The aim of this part of the work was to locate the biaxial strain in the (001) plane for which the minimum direct gap of MgCdSn2P4 (I-4) equals 0.902 eV within a tolerance of 0.010 eV. The calculations were carried out with PBEsol in SIESTA. Since runs are possible only at 0, +1, +2 and +3 %, the answer is restricted to these values.

The search started from +3 %, which gives a value of 0.739 eV. The opening run used an extreme setting and fell short of the target. This left settings on only one side to test, so +2 % was tried next and yielded 0.820 eV. Drawing a straight line through the last two points suggests that the target is reached at roughly +1.0 %. At the nearest available setting, +1 %, the calculation yields 0.901 eV. This is close enough to the target of 0.902 eV to fall within the tolerance, which ended the search.